Which of 10 gallium-doped crystals has a change in volume per atom of 0.6 %, within 0.1 %? I calculate the change in volume per atom with MACE-MPA-0+D3(BJ) in MACE 0.3.16, one candidate at a time. I list below the distance to the site's neighbours of each candidate, as known from earlier calculations.

| candidate | crystal structure | defect | mean distance to neighbours (Å) |
|---|---|---|---|
| CsCSN | Pnma | Ga-doped, cell of 32 atoms | 1.769 |
| SiO2 | P1 | Ga-doped, cell of 24 atoms | 1.838 |
| Si4GeC5 | I-4m2 | Ga-doped, cell of 50 atoms | 2.007 |
| Ti3Si3N8 | P-6 | Ga-doped, cell of 42 atoms | 1.914 |
| ZnGeO3 | Pnma | Ga-doped, cell of 40 atoms | 1.989 |
| Ba2ZrSnO6 | P4/mmm | Ga-doped, cell of 40 atoms | 2.065 |
| MgGeP2 | Pna2_1 | Ga-doped, cell of 32 atoms | 2.347 |
| In6Te3Se2S | P3m1 | Ga-doped, cell of 48 atoms | 2.567 |
| Cd4TeSeS2 | P3m1 | Ga-doped, cell of 32 atoms | 2.455 |
| MgCdTe2 | R3m | Ga-doped, cell of 28 atoms | 2.678 |

Earlier results for gallium-doped crystals show that those with a larger distance to the site's neighbours mostly have a smaller change in volume per atom. I used this to choose among the candidates.

My first calculation is for Ga-doped MgCdTe2 and gives -2.0 %. The last result falls short, so I turn to Ga-doped Si4GeC5, whose distance to the site's neighbours of 2.007 Å is smaller. This gives 0.0 %. A straight line through the last two results puts the target at a distance to the site's neighbours of about 1.806 Å. Of the remaining candidates, Ga-doped SiO2 comes nearest (1.838 Å), and it gives 2.2 %. Drawing a straight line through the last two results, I expect the target at a distance to the site's neighbours of about 1.961 Å. Ga-doped ZnGeO3, with 1.989 Å, is nearest and gives 0.6 %. This is the crystal I was looking for.